Question: at what biaxial strain in the (0001) plane does the density of K2BaMgP2O8 (P-3m1) reach 3.889 g/cm³, within 0.006 g/cm³? I answered this with r2SCAN calculations in VASP 6.6.1. There are no runs outside -1.5, -1, -0.5 and 0 %, so intermediate settings cannot be checked.

At 0 % the result is 3.878 g/cm³.

Current result: too low. Stretching a crystal usually lowers its density, so the correction points one way, and −0.5 % is the next run. It gives 3.909 g/cm³. Between −0.5 % and 0 % there is no other available setting, and the target, 3.889 g/cm³, lies between their results without either one being within the tolerance. 0 % comes closest with 3.878 g/cm³. Interpolating linearly gives roughly −0.18 % for the target.